At what strain along [001] under uniaxial stress does CoSi2 (fluorite) reach a volume per atom of 12.94 Å³, within 0.01 Å³? To find out, I run calculations with RPBE in VASP. The calculations can be set up at -3, -2, -1 and 0 %, and at no other settings.

Starting at −3 %, the calculation gives 12.91 Å³.

The value so far is too low. Since stretching a crystal usually gives it more volume, the next run moves to −2 %, which gives 12.94 Å³.

That is close enough to the target of 12.94 Å³, and the search stops after two runs.